### Finding the pressure at which TaNb4Ru5 (P2/m) has the lattice parameter c we want

The goal is a lattice parameter c of 7.413 Å for TaNb4Ru5 (P2/m), within 0.003 Å. We look for the pressure that gives it. The runs use r2SCAN in VASP 6.6.1. The catch is that runs exist for 0, 2.5, 5 and 7.5 GPa and for nothing in between.

Start with 0 GPa. The value comes out at 7.460 Å. Right now we are too high. From physics, pressure usually shortens the lattice parameters. So the next run should use 5 GPa. That run gives 7.415 Å. That result falls inside the tolerance. The search ends here, with two runs in total.